Finding the share of As replaced by Sb that gives Ga4In2As5P (Pm) a chosen density

At which share of As replaced by Sb does the density of Ga4In2As5P (Pm) reach 5.23 g/cm³, within 0.01 g/cm³? We answer this with PBE calculations in VASP 6.6.1. We can run the calculation only at 0, 20, 60, 80 and 100 %.

A first calculation at 80 % returns 5.21 g/cm³.

The value falls short of the target, and one point alone gives no direction. We therefore run at 100 % and find 5.23 g/cm³. This lies within the tolerance, and the search ends after two runs.